Which of 14 crystals that contain palladium has a shear modulus of 15.20 GPa, within 1.00 GPa? We calculate the shear modulus for one candidate at a time with SevenNet-0 in SevenNet 0.13.0. Before starting, we gather the volumes per atom of the candidates from earlier calculations, as shown in the table below.

```
candidate            volume per atom (Å³)
Li2Pd4BiAsO8 (P4mm)                  13.3
Co3PdSi2Ge2 (Pm)                     13.2
Fe2CoPd (P-6m2)                      13.3
Sr3CaIn2Pd4 (P1)                     25.7
NiPdGe2 (P2_1/c)                     15.1
FeCo3Ni3Pd (P-4m2)                   11.4
NiPdSi2 (P2_1/m)                     13.7
PdRuSiGe (Pmn2_1)                    15.0
Ni6Pd2SiGe7 (Pm)                     14.2
Ti3Co2PdGe3 (Amm2)                   14.4
Co10NiPd5 (Pm)                       12.5
NiAuPd4Sn2 (Pmmm)                    16.4
Co2Cu4PdPt (P4mm)                    12.6
CuAg6Pd5Sn4 (Fmm2)                   17.6
```

Among crystals that contain palladium, a larger volume per atom has mostly gone together with a lower shear modulus in earlier results. This helps us decide which candidate to try.

Sr3CaIn2Pd4 goes first, with a shear modulus of 13.13 GPa.

The value is too low. CuAg6Pd5Sn4 has a smaller volume per atom, namely 17.6 Å³, so it comes next, giving 15.66 GPa.

This crystal meets the target of 15.20 GPa within the tolerance, which ends the search after two runs.